## Screening films that contain sulfur for a desired electron affinity

Among 11 films that contain sulfur, one with an electron affinity of 5.3 eV within 0.1 eV is sought. Candidates are calculated one after the other with LDA using GPAW 26.7.0. The calculations were performed on crystal structures that had first been relaxed with r2SCAN.

The band gap of each candidate is known from earlier calculations and is listed in the following table.

<table>
<tr><th>candidate</th><th>crystal structure</th><th>film</th><th>band gap (eV)</th></tr>
<tr><td>Li3AlGa2Se3S3(010)</td><td>Cm</td><td>16.5 Å</td><td>1.06</td></tr>
<tr><td>SrSO3(010)</td><td>P2_1/m</td><td>10.5 Å</td><td>3.93</td></tr>
<tr><td>Pb2SeS(100)</td><td>P4/nmm</td><td>8.6 Å</td><td>1.04</td></tr>
<tr><td>BPS4(100)</td><td>I-4</td><td>10.6 Å</td><td>2.08</td></tr>
<tr><td>Ca2SF2(10-11)</td><td>P-3m1</td><td>9.0 Å</td><td>1.09</td></tr>
<tr><td>ZrSnS4(110)</td><td>Imma</td><td>10.3 Å</td><td>1.00</td></tr>
<tr><td>InBiS2(010)</td><td>P2_1/m</td><td>11.1 Å</td><td>0.32</td></tr>
<tr><td>Li2SO4(100)</td><td>P2_1/c</td><td>8.1 Å</td><td>5.90</td></tr>
<tr><td>Mg3HgSe2S2(11-20)</td><td>P3m1</td><td>10.4 Å</td><td>1.67</td></tr>
<tr><td>PbSO3(010)</td><td>P2_1/m</td><td>8.1 Å</td><td>2.26</td></tr>
<tr><td>BaAg2SnS4(010)</td><td>I222</td><td>7.1 Å</td><td>1.60</td></tr>
</table>

The choice of candidates draws on earlier results for films that contain sulfur, which indicate that a larger band gap mostly goes together with a smaller electron affinity. The first candidate is Li2SO4(100), with an electron affinity of 1.5 eV. The result is below the target, which points to a crystal with a smaller band gap. For BaAg2SnS4(010), with a band gap of 1.60 eV, the value obtained is 4.3 eV. To raise the result, a candidate with a smaller band gap is selected, namely ZrSnS4(110) (1.00 eV). It yields 5.4 eV. As this value is within the tolerance of the target, the search is concluded, and this crystal is the one sought.